## Tuning C (diamond) to a set mean nearest-neighbour distance through the strain along [001] under uniaxial stress

The mean nearest-neighbour distance of C (diamond) depends on the strain along [001] under uniaxial stress. Which strain along [001] under uniaxial stress gives 1.5307 Å, within 0.0007 Å? PBEsol calculations in Quantum ESPRESSO 7.5 are used to find out. Runs are available only at -3, -2, -1 and 0 %.

Run 1 at 0 % gives 1.5405 Å.

Current value: too high. It is known that stretching a crystal usually moves its atoms apart. That points to -1 %, which gives 1.5366 Å.

Right direction, but not far enough. So the next run is at -2 %. Result: 1.5329 Å.

A straight line through the last two runs reaches the target at about -2.6 %. The nearest setting available is -3 %. It gives 1.5294 Å.

The search ends without a match. -3 % and -2 % are neighbours, and 1.5307 Å falls between their results. Neither is close enough. Closest: -3 % at 1.5294 Å. Linear interpolation puts the target near -2.6 %.